**Adjusting pressure to reach a target lattice parameter a in ZrPCl (P-4m2)**

To find the pressure that gives ZrPCl (P-4m2) a lattice parameter a of 4.4374 Å (within 0.0030 Å), we ran a series of vdW-DF-cx calculations in SIESTA. For this question, the choice is limited to 0, 0.5, 1 and 2 GPa, since those are the only settings at which runs are possible.

The first run, at 0 GPa, gives 4.4593 Å. At this point the result is too high. It is known that pressure usually shortens the lattice parameters. Following that, the next run uses 1 GPa, and the value there is 4.4443 Å. Right direction, not far enough. At 2 GPa, further along, we get 4.4300 Å. The target of 4.4374 Å is bracketed by 1 GPa and 2 GPa, two neighbouring settings, and no available setting hits it within the tolerance. We report 1 GPa as the closest, at 4.4443 Å. Drawing a straight line between the two results gives a crossing at about 1.48 GPa.